**Finding the strain along [111] under uniaxial stress that gives GaP (zinc blende) a chosen volume per atom**

The question is which strain along [111] under uniaxial stress gives GaP (zinc blende) a volume per atom of 20.69 Å³, with a tolerance of 0.02 Å³. Runs with PBE in VASP settle it. The setting must come from the list -1, 0, +1 and +2 %, as these are the only values at which a run is possible.

We begin at 0 % and obtain 20.84 Å³. So far the value is too high. Given that stretching a crystal usually gives it more volume, the search turns to -1 %, where the calculation yields 20.70 Å³. The result is close enough to the target of 20.69 Å³, so no further run is needed.